Task: find, among 11 films that contain calcium, a crystal whose surface energy is 0.379 J/m² (tolerance 0.030 J/m²). Method: PBE, program: SIESTA, one candidate per run.

Previous calculations provide the mean nearest-neighbour distance of all candidates. They are collected in the following table.

```
candidate         crystal structure    film  mean nearest-neighbour distance (Å)
SrCaPBr(110)                 P4/mmm   6.1 Å                                2.973
CaF2(111)                  fluorite   6.2 Å                                2.365
CaMg2Bi2(11-20)               P-3m1   7.1 Å                                2.999
Ca2P(11-20)                    R-3m  14.6 Å                                2.785
Ca2N(11-20)                    R-3m   8.9 Å                                2.289
Ca3Au(010)                     Pnma   9.7 Å                                3.049
CsRb4Ca2As3(100)             I4/mmm   8.2 Å                                3.296
CaSc2CO2(100)                I4/mmm   3.9 Å                                2.103
CaSi(001)                      Cmcm   7.7 Å                                2.761
CaS(001)                  rock salt   8.5 Å                                2.826
CaAlSi(11-20)                 P-6m2  16.8 Å                                2.704
```

Within films that contain calcium, earlier results show that candidates with a larger mean nearest-neighbour distance mostly have a lower surface energy. The next candidate is chosen accordingly.

The search begins with CaF2(111), which gives 0.485 J/m². The last result is too high, so the next candidate has a larger mean nearest-neighbour distance: CaSi(001), with 2.761 Å. It gives 0.866 J/m². The result for CaSi(001) moved away from the target, against the rule of thumb. The mean nearest-neighbour distance is therefore not all that counts. The search continues. To lower the result, CsRb4Ca2As3(100) is taken next, with a larger mean nearest-neighbour distance of 3.296 Å. It gives 0.366 J/m². The result is within the tolerance, so this is the crystal that was looked for.